We asked at which thickness of a film with (110) faces the surface energy of MnNi (CsCl type) reaches 1.695 J/m², to within 0.005 J/m², and answered this with MACE-MPA-0 calculations in MACE. Runs could be performed only at 4.1, 6.2, 8.3 and 10.3 Å.

At 4.1 Å, the first calculation yields 1.538 J/m². Because the first run was made at an extreme setting and its value came out too low, the search can move in one direction only. With 8.3 Å, the result is 1.697 J/m². This is within the tolerance of the target, and the search ends here.